Which of 10 crystals of three elements has a maximum zone-centre phonon frequency without LO shift of 308 cm⁻¹, within 40 cm⁻¹? The maximum zone-centre phonon frequency without LO shift is calculated with rev-vdW-DF2 in VASP 6.6.1, one candidate at a time. Known mean nearest-neighbour distances of the candidates, from earlier calculations:

| candidate | structure | mean nearest-neighbour distance (Å) |
|---|---|---|
| Cd2PI | P3m1 | 2.62 |
| SiSnN2 | P-6m2 | 1.97 |
| ZrSeS | P-3m1 | 2.61 |
| PdSeS | Pca2_1 | 2.30 |
| B3SbN2 | R32 | 1.59 |
| BaSnO2 | P4/nmm | 2.41 |
| B2CO | P3m1 | 1.57 |
| WSO | P-6m2 | 2.24 |
| FeH2O2 | P-3m1 | 1.21 |
| InAuPd2 | P4/mmm | 2.84 |

The choice is guided by earlier results for crystals of three elements: a larger mean nearest-neighbour distance mostly means a lower maximum zone-centre phonon frequency without LO shift. The first candidate is B2CO, with a maximum zone-centre phonon frequency without LO shift of 1340 cm⁻¹. Too high, hence WSO, with mean nearest-neighbour distance 2.24 Å, which is larger. It gives 676 cm⁻¹. Linear estimate from the last two results: mean nearest-neighbour distance about 2.61 Å. Closest remaining: ZrSeS at 2.61 Å, result 320 cm⁻¹. This crystal is therefore the answer, found after three runs.